Which biaxial strain in its plane gives HfTaSe4 (single layer) a maximum zone-centre phonon frequency without LO shift of 233.09 cm⁻¹? We accept any result within 1.00 cm⁻¹. To find out, we run PET-OMat-S calculations in UPET. Keep in mind that only a few settings are available. They are -3, -1.5, 0, +1.5 and +3 %.

First we try 0 %. We obtain 236.87 cm⁻¹. The result is above the target. We do not yet know the direction to move. We try −3 % and get 252.53 cm⁻¹.

The last step went the wrong way. So we move to the other side, to +1.5 %. It gives 230.65 cm⁻¹. The settings 0 % and +1.5 % are neighbours. The target of 233.09 cm⁻¹ lies between their results. Neither result is within the tolerance, though. The closer one is +1.5 %, with 230.65 cm⁻¹. A straight line between the two results reaches the target at about +0.9 %.